# Searching among crystals of space group R3m for a given formation energy

Which of 12 crystals of space group R3m reaches a formation energy of -0.95 eV/atom, within 0.10 eV/atom, is settled by calculation. With MACE-MPA-0+D3(BJ) in MACE, the candidates are treated one at a time.

For each candidate, the volume per atom is already known from previous calculations, and the table below gathers them.

| candidate | volume per atom (Å³) |
|---|---|
| WS2 | 17.7 |
| Zn2Cd2TeSe3 | 27.2 |
| InGaZnO4 | 12.0 |
| Ga2PN | 15.6 |
| YAlO3 | 12.2 |
| Ga2In2Sb3As | 30.2 |
| Sc2O3 | 12.3 |
| Sn4SeS7 | 23.1 |
| Bi3Sb5 | 31.8 |
| MnZnPCl | 22.0 |
| ZrSnPb2O6 | 14.5 |
| Zn4Se3O | 19.9 |

Among crystals of space group R3m, a larger volume per atom has mostly gone together with a higher formation energy in earlier results, and the search makes use of this. The first candidate is ZrSnPb2O6, whose formation energy comes out as -2.15 eV/atom. Since the value is too low, the next candidate is MnZnPCl, with a larger volume per atom of 22.0 Å³. Its result is -0.40 eV/atom. A straight line through the last two points meets the target at a volume per atom of about 19.6 Å³. The nearest candidate left, Zn4Se3O with 19.9 Å³, gives -0.77 eV/atom. The two latest results, taken on a straight line, point to a volume per atom of roughly 18.9 Å³. We choose WS2, whose volume per atom of 17.7 Å³ is the nearest remaining, and obtain -0.96 eV/atom. This crystal satisfies the search, which ends here after four runs.